Aluminium-doped crystals that contain silicon screened by substitution energy

Starting from 13 aluminium-doped crystals that contain silicon, candidates were calculated one by one with PBE in VASP to find one with a substitution energy of 2.6 eV, within 0.1 eV. For each candidate, the change in volume per atom from earlier calculations is given here.

```
candidate,crystal structure,defect,change in volume (%)
CoNi3Si8,P4/mmm,"Al-doped, cell of 48 atoms",2.32
Mg4SiSnO8,F-43m,"Al-doped, cell of 28 atoms",0.45
CoSi2,I4/mmm,"Al-doped, −1.2% biaxial strain in the (001) plane, cell of 24 atoms",0.86
ZnSiN2,Pna2_1,"Al-doped, cell of 32 atoms",1.26
SiGe2Sn,P3m1,"Al-doped, cell of 36 atoms",-1.48
LaRuSi,P4/nmm,"Al-doped, cell of 24 atoms",1.12
WMoSi3Ge,P4mm,"Al-doped, cell of 24 atoms",-0.12
MoSi2C3,P3m1,"Al-doped, cell of 48 atoms",0.59
Si2SnO6,C2,"Al-doped, cell of 36 atoms",-0.14
V6SiAs,Pm-3,"Al-doped, cell of 32 atoms",0.57
HfPtSi,Pnma,"Al-doped, cell of 24 atoms",0.73
Si2GeSn,P3m1,"Al-doped, cell of 36 atoms",0.27
CdSiH6,R-3,"Al-doped, cell of 32 atoms",-0.07
```

In earlier results for aluminium-doped crystals that contain silicon, those with a larger change in volume per atom mostly also had a higher substitution energy, and this trend guided the search. First, Al-doped CdSiH6 was calculated, giving 0.5 eV. The result was below the target, and the next candidate was chosen with a larger change in volume per atom. This was Al-doped ZnSiN2 (1.26 %), which gave 1.9 eV. From the last two results, a straight line pointed to a change in volume per atom of about 1.93 %. The remaining crystal closest to this was Al-doped CoNi3Si8, with 2.32 %. Its result was 2.7 eV. With this, the crystal matching 2.6 eV had been found, after three runs.